Among 10 crystals that contain zinc, a crystal with a band gap of 1.6 eV ± 0.1 eV is sought. Candidates are calculated one after another using VASP at the HSE06 level. These calculations start from structures relaxed with a different method, PBEsol. Known values of the mean atomic mass for all candidates are given in the following table.

```
candidate           mean atomic mass (u)
ZnAlAsS (R3m)                         50
Mg2ZnS3 (P-3m1)                       35
MgZnO2 (Pmn2_1)                       30
Mg2Zn3Cd3O8 (Pm)                      44
HfZnSi2O7 (C2)                        37
ZnCu2SiSe4 (I-42m)                    67
Mg2Zn3SeS4 (R3m)                      45
ZnCdF4 (Cmmm)                         42
Zn2GeSnO6 (R3)                        42
MgZnHgS3 (P3m1)                       64
```

The choice of candidates is guided by earlier results for crystals that contain zinc, in which a higher mean atomic mass mostly goes with a smaller band gap.

The search begins with Mg2Zn3Cd3O8, giving 2.1 eV. As the last result is too high, ZnAlAsS, with a higher mean atomic mass (50 u), was calculated next and gave 2.2 eV. The value obtained for ZnAlAsS runs counter to the rule of thumb, indicating that the mean atomic mass is not all that matters. The search is therefore continued. To bring the value down, the search moved to a higher mean atomic mass: MgZnHgS3, with 64 u, gave 2.0 eV. Since the value was above the target, ZnCu2SiSe4 was tried next, with a higher mean atomic mass of 67 u. The result was 1.6 eV. This is within the tolerance of the target, so this crystal is the one sought, and the search was ended after four runs.